# Search among crystals of space group R-3m for a given longitudinal speed of sound

Search among 11 crystals of space group R-3m for a longitudinal speed of sound of 6.08 km/s, within 0.10 km/s. Each candidate is calculated separately with PET-OMat-S, using UPET. From earlier calculations, the volume per atom of every candidate is known. The values are:

| candidate | volume per atom (Å³) |
|---|---|
| Ta3W2C5 | 10.93 |
| Ga2AsP | 18.37 |
| AlGaAu2O4 | 11.98 |
| In2AsP | 22.47 |
| CoCuSi4 | 13.66 |
| AlCuO2 | 10.20 |
| ZnSnSe2 | 23.47 |
| Sr3Mn2O8 | 14.23 |
| LaCo2Si | 17.44 |
| Nb2W3Mo3 | 16.47 |
| Al2AsP | 17.45 |

In earlier results for crystals of space group R-3m, the volume per atom and the longitudinal speed of sound mostly move in opposite directions: a larger volume per atom, a lower longitudinal speed of sound. This trend guides the search among the candidates. The search begins with AlGaAu2O4, which gives 5.00 km/s. Too low, so a smaller volume per atom is chosen: AlCuO2, at 10.20 Å³. Result: 7.29 km/s. Fitting a straight line to the last two results gives a volume per atom of roughly 11.14 Å³. Of those left, Ta3W2C5 (10.93 Å³) is nearest, and its value is 6.12 km/s. This crystal meets the target 6.08 km/s within the tolerance, so it is the one sought. The search ends after three runs.